The search covers 15 crystals of space group R3m. Target: a formation energy of -0.96 eV/atom, tolerance 0.10 eV/atom. Each candidate is calculated separately with SevenNet-l3i5+D3(BJ) in SevenNet 0.13.0. Volume per atom for each candidate, from earlier calculations:

```
candidate,volume per atom (Å³)
Cd2AsI,32.570
Mg2SeS,24.006
ScAgTe2,28.518
BaSrTi2O6,12.581
KNbO3,13.353
BaMgTi2O6,12.551
In2SeS,28.328
BaSrSO,23.891
LuScNi2Sb2,19.112
Bi2TeSeS,28.769
Al5AsP4,20.662
ScInCdO4,13.959
Sn3CO8,23.031
BaCaTi2O6,12.408
BiSbSe3,27.011
```

The choice of candidate follows a trend seen in earlier results for crystals of space group R3m. There, a larger volume per atom mostly comes with a higher formation energy.

Starting with Cd2AsI, the calculated formation energy is -0.29 eV/atom. The result is above the target, so the next candidate has a smaller volume per atom: In2SeS, at 28.328 Å³. It gives -0.54 eV/atom. A straight line through the last two results places the target at a volume per atom of about 21.201 Å³. Of the remaining candidates, Al5AsP4 is nearest, at 20.662 Å³, and gives -0.56 eV/atom. The last value is too high. Moving to a smaller volume per atom, the next candidate is LuScNi2Sb2, with 19.112 Å³. It gives -0.95 eV/atom. The target of -0.96 eV/atom is met by this crystal, and the search stops here.